**A worked example: screening crystals of two elements by minimum direct gap**

We have 8 crystals of two elements, and we want to find one with a minimum direct gap of 2.248 eV, within 0.060 eV. The minimum direct gap is calculated with sX-LDA in VASP 6.6.1, one candidate at a time. Earlier calculations give us the mean nearest-neighbour distance of every candidate. These values are collected in the following table.

| candidate | mean nearest-neighbour distance (Å) |
|---|---|
| CdTe (wurtzite) | 2.802 |
| PtS2 (P6_3mc) | 2.352 |
| Y2O3 (P-3m1) | 2.232 |
| SnS2 (CdI2 type) | 2.550 |
| InS (P6_3/mmc) | 2.506 |
| AlS (P6_3/mmc) | 2.283 |
| Y2Se3 (P-3m1) | 2.807 |
| SnS2 (P6_3mc) | 2.550 |

When we choose among the candidates, a pattern from earlier results helps. In crystals of two elements, those with a larger mean nearest-neighbour distance mostly have a smaller minimum direct gap.

1. First we take PtS2, for which the minimum direct gap is 1.506 eV.
2. Since the value is too low, a crystal with a smaller mean nearest-neighbour distance is chosen next. This is Y2O3, with 2.232 Å, and it gives 6.148 eV.
3. The last two results define a straight line, and that line meets the target at a mean nearest-neighbour distance of about 2.333 Å. Of the remaining candidates, AlS, with 2.283 Å, is the best match. It gives 2.745 eV.

The search has now run its course without finding the crystal it was looking for. Based on the results and the rule we followed, the mean nearest-neighbour distance of that crystal should lie between 2.283 Å and 2.352 Å. The remaining candidates all lie outside this range. For reference, the closest result was that of AlS, at 2.745 eV.